# Search among crystals of space group Imma that contain oxygen for a specified density

A crystal with a density of 5.59 g/cm³, within 0.10 g/cm³, was searched for among 13 crystals of space group Imma that contain oxygen. To this end, the density was computed with UPET 0.3.1, using PET-MAD-S 1.6, for one candidate at a time. For each candidate, the mean atomic mass is already known and is given in the table below.

| candidate | mean atomic mass (u) |
|---|---|
| MgSnO2 | 44 |
| Mg2SnO4 | 33 |
| CoSbO4 | 41 |
| WMoO6 | 47 |
| SnPbO2 | 89 |
| SrSnO3 | 51 |
| Mg2ZrO4 | 29 |
| Mg2HfO4 | 42 |
| LaAlO3 | 43 |
| Ba2Ta2O7 | 68 |
| LaGaO3 | 51 |
| Mg2TiO4 | 23 |
| SrTiO3 | 37 |

Earlier results for crystals of space group Imma that contain oxygen show that those with a higher mean atomic mass mostly have a higher density. This trend was used to guide the choice of candidates.

Initially, SrSnO3 was calculated, and its density was found to be 6.37 g/cm³. This result is too high, so a crystal with a lower mean atomic mass was chosen next: CoSbO4, whose mean atomic mass is 41 u. It gave 5.64 g/cm³. With this value, the crystal sought was found, and no further candidates were examined.